The aim is to find the pressure at which Ta2HgMo (Heusler) has a mean nearest-neighbour distance of 2.828 Å, within 0.003 Å. The mean nearest-neighbour distance is calculated with PBE in CP2K. Calculations are available only at 0, 4, 8 and 12 GPa.

A first calculation at 0 GPa gives 2.864 Å. The value so far is too high. Since pressure usually brings the atoms closer together, the next setting is 8 GPa, which gives 2.827 Å. This run is within the tolerance, and the search concludes after two runs. Exactly 2.828 Å would require about 7.78 GPa, as interpolation between the runs shows.